For HfO2 (rutile), we search for the share of Hf replaced by Si that yields a density of 4.1 g/cm³, allowing a deviation of 0.2 g/cm³. Each trial is a calculation with MACE-MPA-0 in MACE 0.3.16. The settings available for the runs are limited to 0, 25, 50, 75 and 100 %.

Starting at 25 %, we obtain 8.3 g/cm³. The result is too high, but a single run leaves the direction open. A second calculation at 50 % gives 7.3 g/cm³. The last step went the right way but not far enough, so the next run is at 100 %, further on. It gives 4.1 g/cm³. Since this is within the tolerance, no further runs are needed, and the search ends after three runs.

The following table brings together all of these runs and keeps them in the order in which they were made.

| share replaced (%) | density (g/cm³) |
|---|---|
| 25 | 8.3 |
| 50 | 7.3 |
| 100 | 4.1 |